The task is to find, among 15 crystals of three elements, a crystal with a band gap of 0.5 eV, to within 0.1 eV, calculating one candidate at a time with PBEsol+D3(BJ) in GPAW. The geometries used here come from an earlier relaxation with PBEsol. The table below gives the mean atomic mass, which we already have for each candidate.

| candidate | structure | mean atomic mass (u) |
|---|---|---|
| InHgO | Cmme | 110 |
| In2TeC | R3m | 92 |
| In4Sb3P | P-4m2 | 107 |
| LiInSe2 | I-42d | 70 |
| GaAuO2 | P6_3/mmc | 75 |
| Cs6Br4O | R-3c | 103 |
| MgBe2N2 | P-3m1 | 14 |
| ZnCdTe2 | P3m1 | 108 |
| MgZnTe2 | P3m1 | 86 |
| MgCd2Se3 | Imm2 | 81 |
| BaInBi | P6_3/mmc | 154 |
| GaIn2Sb3 | I-4m2 | 111 |
| AlInAs2 | R3m | 73 |
| Na2HF | P4/mmm | 16 |
| NaLiSe2 | P6_3/mmc | 47 |

For crystals of three elements, earlier results show that the mean atomic mass and the band gap mostly move in opposite directions, with a higher mean atomic mass going along with a smaller band gap, and that guides the search.

Beginning with InHgO, we get a band gap of 0.0 eV. Since that is too low, In2TeC, with a lower mean atomic mass of 92 u, is next. Result: 0.0 eV. The value is too low. The next choice is therefore GaAuO2, which has a lower mean atomic mass of 75 u, and its result is 0.0 eV. We're below the target, so we pick LiInSe2, whose mean atomic mass of 70 u is lower. That gives 1.6 eV. The result is too high, so a crystal with a higher mean atomic mass comes next: AlInAs2, with a mean atomic mass of 73 u. It gives 0.5 eV. This is the one we wanted, and the search ends after five runs.